This section reports on a search for the biaxial strain in the (001) plane at which SiC (I-4m2) attains a strain normal to the plane of -1.250 %, with a tolerance of 0.200 %. All runs use PBEsol in the unnamed plane-wave code. Runs are possible at -2, -1, +1 and +2 % and at no other settings.

The initial run was made at +1 % and produced -0.775 %.
The value obtained so far is too high. Since a crystal that is stretched in a plane usually gets thinner across it, the next run was made at +2 %, which gives -1.903 %.
Although the target of -1.250 % lies between the results of the neighbouring settings +1 % and +2 %, neither result is within the tolerance, and the search concludes here. The closest is +1 %, with -0.775 %. A linear estimate between the two results puts the target near +1.4 %.